## Biaxial strain in the (100) plane and the minimum direct gap of SrZrAl6O12 (C2)

For SrZrAl6O12 (C2), the question was at which biaxial strain in the (100) plane its minimum direct gap would equal 4.05 eV, within 0.02 eV. It was answered with r2SCAN calculations run in VASP. The crystal structures had been relaxed with PBE before these calculations. Runs were possible only at -3, -2, -1 and 0 %.

The starting point was 0 %, where the value came out as 3.76 eV. Starting from an extreme setting gave a value that was too low. With every remaining setting on one side, -1 % was tried next, and the result was 3.91 eV. The straight line through the two latest points met the target at about -1.9 %. At -2 %, the nearest available setting, the result was 4.05 eV. This met the target within the tolerance. In all, three runs were made.